For HfSn3S8 (P-4m2), we search for the pressure that gives a density of 4.956 g/cm³, with a tolerance of 0.020 g/cm³. The calculations use PBE+D3(BJ) in the unnamed code. The settings we are able to run are 0, 1.5, 3, 4.5 and 6 GPa, and no others.

We start at 3 GPa and get 5.196 g/cm³. We know that pressure raises the density. With the current value too high, that points towards 1.5 GPa, and the run there gives 5.085 g/cm³.

Drawing a straight line through the last two results, the target lies near −0.2 GPa. The nearest available setting, 0 GPa, gives 4.955 g/cm³. That falls within the tolerance, so the search is finished.

For reference, here are all of the runs in the order they were carried out.

```
pressure (GPa)  density (g/cm³)
3                         5.196
1.5                       5.085
0                         4.955
```